### A prescribed band gap for AlGaCu2O4 (P-3m1) and the biaxial strain in the (0001) plane required to reach it

It is asked at which biaxial strain in the (0001) plane the band gap of AlGaCu2O4 (P-3m1) reaches 1.287 eV, within 0.005 eV. The question is answered by calculations with LDA in CP2K. The crystal structures had been relaxed beforehand with PBEsol. The settings open to calculation are restricted to -1, 0, +1 and +2 %.

The starting point is 0 %, for which 1.277 eV is found.

Because the value is too low and the direction of the required change is not yet known, a second calculation is performed at +2 %. The result is 1.205 eV.

The last step went in the wrong direction, so the next run is made at −1 %, on the other side. It gives 1.304 eV.

Although the results for the neighbouring settings −1 % and 0 % lie on either side of the target of 1.287 eV, both fall outside the tolerance. The best available result is therefore that for 0 %, namely 1.277 eV. If the result is assumed to vary linearly between −1 % and 0 %, the target corresponds to about −0.4 %.

The complete set of runs discussed above is given in the table that follows, arranged in the order of execution.

```
strain (%)  band gap (eV)
0                   1.277
2                   1.205
−1                  1.304
```